Biaxial strain in the (001) plane needed for a chosen mean nearest-neighbour distance in Al3InP4 (P-43m)

At which biaxial strain in the (001) plane does the mean nearest-neighbour distance of Al3InP4 (P-43m) reach 2.4325 Å, within 0.0006 Å? Calculations with GFN1-xTB in tblite 0.8.0 are used to find out. The available settings are limited to -0.5, 0, +0.5 and +1 %.

The first run, at +0.5 %, gives 2.4305 Å. The value so far is too low. Since stretching a crystal usually moves its atoms apart, the next run uses +1 %, which gives 2.4337 Å. Between +0.5 % and +1 %, two adjacent settings, the result passes 2.4325 Å, yet neither one lands within tolerance. The nearest is +1 %, giving 2.4337 Å. A linear estimate places the crossing near +0.81 %.